Goal: find, among 10 films that contain scandium, a crystal with an ionisation energy of 5.5 eV, within 0.1 eV. We run HSE06 in VASP 6.6.1 on one candidate at a time. The structures themselves were relaxed beforehand with PBEsol. The table below collects the band gap of the candidates, as found in earlier calculations.

```
candidate          crystal structure                    film  band gap (eV)
ScAgS2(11-20)                    R3m                   7.4 Å           2.78
Sc2Ga3N5(110)                      –  8 Å, Sc at the surface           1.54
YScN2(110)                    P4/mmm                  11.7 Å           0.99
ScAlN2(010)                     Pmmn                   8.7 Å           2.34
YSc2Cu3O6(11-20)                   –  10 Å, Y at the surface           2.77
Sc2GeS4(100)                   I-4m2                   7.8 Å           1.39
ScNbO4(001)                     P2/c                  10.1 Å           4.60
ScGaHgO4(11-20)                  R3m                   8.3 Å           2.88
ScGa2InN4(11-20)                P3m1                   8.4 Å           2.40
Sc2Al3GaN6(10-10)                  –  9 Å, Sc at the surface           2.89
```

Here's a helpful pattern: among films that contain scandium, the band gap and the ionisation energy tend to rise together. A larger band gap mostly means a higher ionisation energy.

Starting with Sc2Ga3N5(110), the result is 3.4 eV.

Since the result is below the target, we pick ScGaHgO4(11-20) with its larger band gap of 2.88 eV. That gives 7.0 eV.

A straight line through the last two results puts the target at a band gap of about 2.32 eV. The closest remaining candidate is ScAlN2(010), at 2.34 eV, and it gives 4.6 eV.

A linear estimate from the last two runs points to a band gap of around 2.54 eV. So next is ScGa2InN4(11-20), at 2.40 eV, and the result is 5.5 eV.

That's within the tolerance of the target, so we have found our crystal.